The search covers 9 crystals of space group Imm2 that contain phosphorus, looking for a minimum direct gap of 1.87 eV give or take 0.06 eV. Each candidate is calculated in turn, with rev-vdW-DF2 in CP2K 2026.2.

Values of volume per atom for the candidates come from earlier calculations and are given below.

```
candidate	volume per atom (Å³)
AlIn4AsP4	25.8
Al2GaAs2P	22.6
Ga2InP3	22.5
B3As2P	13.2
Al3SbAsP	24.6
GaIn2P3	24.4
AlIn2As2P	26.2
B3AsP2	12.4
P3N5	9.4
```

For crystals of space group Imm2 that contain phosphorus, earlier results link a larger volume per atom with a smaller minimum direct gap in most cases. That trend steers the choice of candidate.

The search starts with Al2GaAs2P, whose minimum direct gap comes out at 1.48 eV. The result falls short. Choosing a smaller volume per atom leads to Ga2InP3 (22.5 Å³), which gives 0.88 eV. The result for Ga2InP3 moved away from the target, against the rule of thumb. So volume per atom is not all that counts. The search continues. Since the value is too low, B3AsP2 is chosen for its smaller volume per atom of 12.4 Å³. Its result is 1.90 eV. This crystal is the one sought. The search is complete after three runs.